Here it is shown how the share of Br replaced by I can be found at which the Debye temperature of LiBr (rock salt) equals 235 K to within 4 K. Each run is a calculation with LDA in Quantum ESPRESSO. It should be kept in mind that runs are possible at 0, 25, 75 and 100 % and at no other settings.

To begin with, a calculation is made at 100 %. It gives 221 K.

The first run was made at an end of the range, and the value obtained was too low. Only the settings on one side therefore remain, so 75 % is tried next. It gives 233 K.

The difference from the target, 235 K, is now within the tolerance, so the search can be ended.